Goal of this workflow: a minimum direct gap of 7.856 eV (within 0.005 eV) for LuF3 (P-3c1), reached by adjusting the strain along [0001] under uniaxial stress. Each run is a PBEsol calculation in GPAW. You can choose from 0, +1.2, +2.4 and +3.6 %. Other settings cannot be run.

At 0 %, the first calculation comes out at 7.884 eV. With the first run at the end of the range already too high, every remaining candidate lies on one side. The workflow picks +1.2 % and obtains 7.859 eV. This is within the tolerance of the target, so the search stops here.